The pressure of Ti (bcc) is to be brought to 10 GPa, within 1 GPa, by choice of the volume per atom. Runs at several settings are calculated with BLYP in the unnamed code. The runs are restricted to 16.287, 16.995, 17.703, 18.413, 19.12 and 19.828 Å³.

A first run at 18.413 Å³ gives -4 GPa. It is known that a smaller volume means a higher pressure. With the current value too low, the search was therefore moved to 17.703 Å³, which gave 0 GPa. A straight line through the last two runs reaches the target at about 15.93 Å³. The nearest available setting, 16.287 Å³, gives 10 GPa. This result is accepted, as it falls within the tolerance of the target. The search required three runs.